Biaxial strain in the (010) plane required for a given density of WSnO5 (Pm)

The biaxial strain in the (010) plane is sought at which WSnO5 (Pm) has a density of 6.29 g/cm³, with a tolerance of 0.01 g/cm³. Calculations with PET-OMat-S in UPET decide the question. Only the settings 0, +0.75, +1.5 and +2.25 % can be computed.

The first run, at +2.25 %, gives 6.12 g/cm³. The setting +0.75 % is chosen next, since the value so far is too low and stretching a crystal usually lowers its density. The calculation at +0.75 % gives 6.29 g/cm³. The result lies within the tolerance, so the search ends here.